To find a density of states near the Fermi level of 0.364 states/eV per atom within 0.020 states/eV per atom among 11 crystals of space group P2_1 that contain silicon, the candidates are calculated one by one with r2SCAN in VASP 6.6.1.

Earlier calculations provide the mean nearest-neighbour distance for all candidates. These values are collected below.

| candidate | mean nearest-neighbour distance (Å) |
|---|---|
| Ni2SiGe | 2.3561 |
| IrRuSiGe | 2.3816 |
| NiPdSi2 | 2.3947 |
| NiRuSiGe | 2.3963 |
| Pd2SiGe | 2.4809 |
| CoPtSiGe | 2.3833 |
| PdRuSiGe | 2.4643 |
| CoNiSi2 | 2.3124 |
| CoPtSi2 | 2.3396 |
| CrMoSi2 | 2.3633 |
| CoPdSi2 | 2.3799 |

Among crystals of space group P2_1 that contain silicon, a larger mean nearest-neighbour distance mostly goes with a smaller value of density of states near the Fermi level, according to earlier results. The search makes use of this.

For Pd2SiGe, the first candidate, the calculation gives 0.268 states/eV per atom. Too low a value calls for a smaller mean nearest-neighbour distance, so PdRuSiGe (2.4643 Å) follows. It gives 0.132 states/eV per atom. With PdRuSiGe, the result moved away from the target. The mean nearest-neighbour distance is therefore not all that counts, and further candidates are needed. To raise the value, the next candidate is NiPdSi2, with a smaller mean nearest-neighbour distance of 2.3947 Å. Its result is 0.270 states/eV per atom. A straight line through the last two results places the target at a mean nearest-neighbour distance of about 2.3473 Å. Of the remaining candidates, CoPtSi2 comes closest with 2.3396 Å, and it gives 0.368 states/eV per atom. With this result the search for a crystal matching 0.364 states/eV per atom is complete.